This search goes through 9 crystals of the CsCl type to find a density of states near the Fermi level of 1.81 states/eV per atom, within 0.05 states/eV per atom. We calculate the density of states near the Fermi level with revTPSS in VASP for one crystal at a time. The crystal structures come from an earlier relaxation with r2SCAN.

The table below lists the mean atomic mass of each candidate, which is already known:

```
candidate	mean atomic mass (u)
SiSn	73
PdRu	104
InCu	89
AlCo	43
TiCo	53
MnCo	57
CoRu	80
CuIr	128
AlCu	45
```

Among crystals of the CsCl type, a higher mean atomic mass mostly goes with a higher density of states near the Fermi level, as earlier results show. The search uses this to choose its candidates.

The first candidate, PdRu, gives 1.08 states/eV per atom. This is too low, so the next candidate has a higher mean atomic mass: CuIr, with 128 u. It gives 1.78 states/eV per atom. This crystal is therefore the one the search looks for.